Strain along [0001] under uniaxial stress and the mean nearest-neighbour distance of Cd4Hg2Te5S (P3m1): locating a target value

The task is to find the strain along [0001] under uniaxial stress at which Cd4Hg2Te5S (P3m1) has a mean nearest-neighbour distance of 2.798 Å. A deviation of 0.001 Å is allowed. Each run is a calculation with MACE-MPA-0, done in MACE. Calculations are available only at -2, -1, 0, +1 and +2 %.

Start with +2 %. The calculation returns 2.810 Å. The value so far is too high. We know that stretching a crystal usually moves its atoms apart. So the next setting is 0 %, on the side this points to. It gives 2.800 Å. This is closer, but the target is not yet reached. We go further, to −1 %. There we get 2.795 Å. No setting meets the tolerance. The target 2.798 Å falls between the results for −1 % and 0 %, which are neighbouring settings. The closer of the two is 0 %. It gives 2.800 Å. A linear estimate puts the target at about −0.4 %.